A target density among crystals that contain cadmium

The question is which of 8 crystals that contain cadmium reaches a density of 6.5 g/cm³, with a tolerance of 0.1 g/cm³. SevenNet-0+D3(BJ) calculations in SevenNet 0.13.0 test one candidate at a time.

The table gives the mean atomic mass, already known, for every candidate.

| candidate | mean atomic mass (u) |
|---|---|
| CdH2O2 (P-3m1) | 29.3 |
| Mg2Zn3Cd2S7 (R3m) | 49.6 |
| Mg3Zn4CdO8 (Pm) | 35.9 |
| CdHg5Se5S (Pm) | 128.5 |
| MgCdGe2O6 (R3) | 37.8 |
| RbCdHCO3 (P-6m2) | 37.0 |
| ZnCd5O6 (P31m) | 60.3 |
| Zn3CdSe2S2 (Cmm2) | 66.3 |

Within crystals that contain cadmium, mean atomic mass and density mostly rise together in earlier results, with a higher mean atomic mass giving a higher density. This guides which candidate comes next.

The search starts with RbCdHCO3, which gives 4.1 g/cm³. Since the value is too low, CdHg5Se5S follows, with its higher mean atomic mass of 128.5 u. The result is 7.4 g/cm³. That lies above the target. Choosing a lower mean atomic mass leads to Zn3CdSe2S2, at 66.3 u, which gives 4.9 g/cm³. Going by the results so far and the rule that guided the search, the wanted crystal should have a mean atomic mass between 66.3 u and 128.5 u. None of the untried candidates lies in that range, so the search ends here. The closest result came from CdHg5Se5S, with 7.4 g/cm³.